### Searching among crystals that contain magnesium for a chosen elastic constant C33

Which of 11 crystals that contain magnesium reaches an elastic constant C33 of 151.1 GPa, within 9.0 GPa? To answer this, I computed the elastic constant C33 of one candidate at a time with PBEsol in the unnamed plane-wave code. Table 1 lists the formation energy of each candidate, taken from earlier calculations.

| candidate | structure | formation energy (eV/atom) |
|---|---|---|
| Y3Mg2In | P-3m1 | -0.2890 |
| MgCo3O4 | P4/mmm | -1.0782 |
| MgCuP | P6_3/mmc | -0.4157 |
| LaMg2Zn2 | I4/mmm | -0.2095 |
| MgZn4S5 | I-4m2 | -0.9411 |
| MgCdSe2 | P3m1 | -0.8900 |
| MgCdTe2 | I-42d | -0.6014 |
| Mg5ZnS6 | P4/mmm | -1.3360 |
| Mg2InAgS4 | I-42m | -0.9311 |
| Mg3Zn2O5 | R-3m | -2.2064 |
| Ca3MgO4 | P4/mmm | -2.8995 |

Among crystals that contain magnesium, a higher formation energy has in earlier calculations mostly gone together with a lower elastic constant C33, and I relied on this to choose the next candidate.

The search opened with Mg2InAgS4, which yielded 68.9 GPa. Since the result is below the target, the next candidate was Mg5ZnS6, with a lower formation energy of -1.3360 eV/atom. This gave 153.3 GPa. This matches the target of 151.1 GPa within the tolerance, so the search ended here after two runs.